Among 15 crystals that contain antimony, we look for a maximum atomic spin moment of 1.055 μB, to within 0.100 μB, running PBEsol in VASP for one candidate after another. Structures used here were relaxed beforehand with PBE. Listed below is the density of states near the Fermi level for each candidate, taken from earlier calculations.

| candidate | structure | DOS within 0.2 eV of the Fermi level (states/eV per atom) |
|---|---|---|
| Mn2CdSb | P-6m2 | 0.9 |
| GaFe2Sb | P2_1 | 0.9 |
| CeTi2Ge2Sb | P4mm | 1.9 |
| BaMnSb2 | I4/mmm | 0.8 |
| Mn2BiSb | P-6m2 | 0.5 |
| CrAlCuSb | P2_1 | 0.6 |
| Ca2VSbO6 | I4/m | 0.5 |
| Mn2PbSb | P-6m2 | 0.5 |
| CrSbPO | P4/nmm | 0.5 |
| Hf2Ta3MnSb2 | Pm | 0.7 |
| FeSb2 | Pnnm | 0.9 |
| MnNiSb | half-Heusler | 0.3 |
| Na2Ti2Sb2O | I4/mmm | 0.6 |
| Mn2CoCuSb2 | R3m | 0.3 |
| Co6PbSb | P4/mmm | 1.6 |

The choice is guided by earlier results for crystals that contain antimony: where the density of states near the Fermi level is higher, the maximum atomic spin moment is mostly smaller.

A first calculation, for BaMnSb2, returns 3.792 μB.

Too high. Turning to a higher density of states near the Fermi level, the next candidate is CeTi2Ge2Sb (1.9 states/eV per atom), which gives 0.697 μB.

That is too low, so a crystal with a lower density of states near the Fermi level is next: Co6PbSb, whose density of states near the Fermi level is 1.6 states/eV per atom. It gives 1.087 μB.

This is the crystal that was looked for. It meets 1.055 μB, and the search needed three runs.